Which of 10 crystals that contain magnesium has a phonon-limited resistivity at 300 K of 20.08 μΩ cm, within a tolerance of 0.80 μΩ cm? To answer this, the phonon-limited resistivity at 300 K is computed for each candidate in turn with PBEsol in ABINIT 10.8.3.

The table below lists the Fermi velocity of every candidate, taken from earlier calculations.

```
candidate     structure  mean Fermi velocity (×10⁵ m/s)
Mg2Cd      antifluorite                           9.434
MgSc          CsCl type                           3.093
MgAgSn     half-Heusler                           9.950
Mg2Zn      antifluorite                           9.242
LaMg3             Fm-3m                           5.385
MgCuSn     half-Heusler                           9.957
YMg3              Fm-3m                           6.224
LaMg          CsCl type                           3.722
MgNiSb     half-Heusler                           6.809
MgScCu2         Heusler                           5.107
```

For crystals that contain magnesium, the phonon-limited resistivity at 300 K has been found in most cases to decrease as the Fermi velocity increases, which informs the selection of the next candidate.

The search begins with MgCuSn, for which the calculation gives 5.47 μΩ cm.

Since the value falls short of the target, the search turns to a crystal with a lower Fermi velocity, namely MgNiSb (6.809 ×10⁵ m/s). The result is 7.94 μΩ cm.

This result is too low, so a crystal with a lower Fermi velocity is taken next: LaMg, whose Fermi velocity is 3.722 ×10⁵ m/s. It gives 39.72 μΩ cm.

Joining the last two results by a straight line indicates a Fermi velocity of roughly 5.630 ×10⁵ m/s for the target. The nearest remaining candidate is LaMg3 (5.385 ×10⁵ m/s), which gives 20.56 μΩ cm.

The value lies within the tolerance of the target, and the crystal sought has been identified after four runs.